r2SCAN calculations in GPAW 26.7.0 are used to find, among 10 crystals that contain gallium, one with an effective hole mass of 0.55 mₑ. A result within 0.02 mₑ counts as a match. Candidates are calculated one by one.

The table lists the band gap of each candidate, taken from earlier calculations.

| candidate | band gap (eV) |
|---|---|
| Ga2CdS4 (spinel) | 1.919 |
| AlGaCu2Te2Se2 (C2) | 0.866 |
| AlGaIn2Sb4 (I-42m) | 0.550 |
| AlGa2As2P (P3m1) | 1.559 |
| AlGaIn2As4 (P-42m) | 0.756 |
| Al7Ga2InSb6As4 (Pm) | 0.771 |
| Mg2GaAgSe2S2 (Pmn2_1) | 2.400 |
| GaB3P4 (P-43m) | 0.600 |
| GaSb (wurtzite) | 0.463 |
| AlGaCdTe4 (I-4) | 1.869 |

For crystals that contain gallium, the band gap and the effective hole mass mostly rise together. Earlier results show this. The choice of the next candidate follows it.

The search starts with AlGa2As2P. The result is 0.18 mₑ.

This is too low. A crystal with a larger band gap is next: Mg2GaAgSe2S2, with 2.400 eV. It gives 0.99 mₑ.

By a straight line through the last two results, the target lies at a band gap of about 1.943 eV. Among those not yet calculated, Ga2CdS4 (spinel) is closest, with 1.919 eV. Its result is 0.68 mₑ.

A straight line through the last two results puts the target at a band gap of about 1.717 eV. Of the candidates left, AlGaCdTe4 comes nearest, with 1.869 eV. It gives 0.34 mₑ.

Search closed without a match after four runs. The results so far and the search rule put the wanted band gap between 1.869 eV and 1.919 eV. No untried candidate has a band gap in that interval. The closest result was that of Ga2CdS4 (spinel), at 0.68 mₑ.